**Biaxial strain in the (010) plane required for a target in-plane stress of Ti2CoNiSi2 (Amm2)**

Target: an in-plane stress of 9.1 GPa for Ti2CoNiSi2 (Amm2), within 1.0 GPa, set by biaxial strain in the (010) plane. Runs use PBEsol in the unnamed plane-wave code. Settings other than -3, -1.5, +1.5 and +3 % are not available.

The first run, at −3 %, gives −11.5 GPa.
The value so far is too low. Since more stretching needs more tensile stress, the next setting is +1.5 %, which gives 5.0 GPa.
By a straight line through the last two results, the target lies at about +2.6 %. Run at the nearest setting, +3 %: 9.3 GPa.
The target 9.1 GPa is met within the tolerance, which ends the search after three runs.